We determine, through calculations with r2SCAN in VASP 6.6.1, the pressure at which the density of TiAl6Ru3 (Amm2) equals 6.220 g/cm³ within 0.030 g/cm³. Only the settings 0, 5, 10 and 20 GPa were available for the calculations, and any answer must be drawn from them.

A first calculation at 0 GPa gives 6.052 g/cm³.
The value so far was too low. Because pressure raises the density, the next run used 10 GPa, which gave 6.377 g/cm³.
The straight line through the two latest points crosses the target at about 5.2 GPa, and the nearest available setting, 5 GPa, yields 6.221 g/cm³.
That is close enough to the target of 6.220 g/cm³, and the search is complete after three runs.